## Selecting from crystals of two elements by minimum direct gap

The search covers 12 crystals of two elements. Sought: a minimum direct gap of 1.245 eV within 0.200 eV, calculated with HSE06+D3(BJ) in the unnamed plane-wave code, one candidate per run. Candidates and their mean nearest-neighbour distance from prior calculations:

```
candidate  structure  mean nearest-neighbour distance (Å)
PdSe2          Fd-3m                               2.4733
HfO2       CdI2 type                               2.0906
SnF4            C2/c                               1.9867
SnS2        P6_3/mmc                               2.5821
SnS2            R-3m                               2.5462
ZrS3          P2_1/m                               2.3201
In2S3         Cmc2_1                               2.4626
H5C7            P2_1                               1.1356
SO2             Aea2                               1.4317
GaSe            C2/m                               2.4309
SeO2            Aea2                               1.6102
HgSe          P3_221                               2.5196
```

For crystals of two elements, mean nearest-neighbour distance and minimum direct gap have mostly moved in opposite directions in earlier results: a larger mean nearest-neighbour distance, a smaller minimum direct gap. Candidates are picked accordingly.

Starting with GaSe, the minimum direct gap comes out as 2.104 eV. Since the value is above the target, SnS2 (P6_3/mmc) follows, with its larger mean nearest-neighbour distance of 2.5821 Å. It gives 1.050 eV. This crystal meets the target within tolerance, found after two runs. End of search.